Which biaxial strain in the (001) plane gives Sc2GaInN4 (Pmm2) an effective electron mass of 0.41 mₑ, within 0.01 mₑ? To find out, we calculate the effective electron mass with LDA in CP2K at several settings. We did not relax the structures with the same method: that step had already been done with PBE. We can carry out runs at -0.5, 0, +0.5 and +1 % and at no other settings.

Starting at 0 %, we find 0.47 mₑ. Too high, then. One point says nothing about direction, so we add a run at +1 % and obtain 0.37 mₑ. Drawing a straight line through the last two results, we expect the target at roughly +0.60 %. We run at +0.5 %, the closest available setting, and obtain 0.43 mₑ. Linear interpolation between +0.5 % and +1 % suggests the target of 0.41 mₑ would be reached at about +0.67 %, but that is not one of the available settings. Neither +0.5 % nor +1 % lands within the tolerance. The closer one is +0.5 %, which gives 0.43 mₑ.